Locating a target maximum zone-centre phonon frequency without LO shift among crystals that contain sodium

Among 11 crystals that contain sodium, one with a maximum zone-centre phonon frequency without LO shift of 889.99 cm⁻¹, within 30.00 cm⁻¹, is sought. Candidates are calculated one at a time with MACE-MPA-0 in MACE.

The following table gives, for each candidate, the volume per atom obtained in earlier calculations.

```
candidate   structure  volume per atom (Å³)
NaScSn2O6        C2/m                  14.7
NaLaBi         I4/mmm                  36.0
NaLiSn4O6       P-3m1                  16.8
NaTa2BiO6       Fm-3m                  13.1
NaLa3Au2O6       C2/m                  19.8
Na6SbAsO8         P23                  15.1
Na6GeSe         P-6m2                  27.1
Na3PH6O7           R3                   9.6
NaLuO2       I4_1/amd                  13.0
Na2TaNbO6          Cm                  12.9
NaLiNb2O6         R32                  11.8
```

Since earlier results for crystals that contain sodium mostly pair a larger volume per atom with a lower maximum zone-centre phonon frequency without LO shift, the search is steered accordingly.

First, Na6SbAsO8 is calculated, giving 748.30 cm⁻¹. The result is too low, which points to a smaller volume per atom. The next candidate is therefore NaTa2BiO6, with a volume per atom of 13.1 Å³, and it gives 793.94 cm⁻¹. This result is too low, so a crystal with a smaller volume per atom is taken next: NaLiNb2O6, with a volume per atom of 11.8 Å³. It gives 878.73 cm⁻¹. The crystal sought is thus found, its value meeting the target of 889.99 cm⁻¹ within the tolerance.